To pin down the biaxial strain in the (110) plane at which AlP (zinc blende) had a density of 2.256 g/cm³, within 0.008 g/cm³, a series of PBE runs was made in CP2K. Only a fixed set of settings was available for the simulations: -2.4, -1.2, 0, +1.2 and +2.4 %.

Starting at 0 %, the calculation returned 2.300 g/cm³.

The value so far was too high. Since stretching a crystal usually lowers its density, the next run used +2.4 %, which gave 2.221 g/cm³.

A straight line through the last two runs reached the target at about +1.3 %. The nearest available setting was +1.2 %, which gave 2.261 g/cm³.

That settled it. The result lay within the tolerance, and three runs had been enough.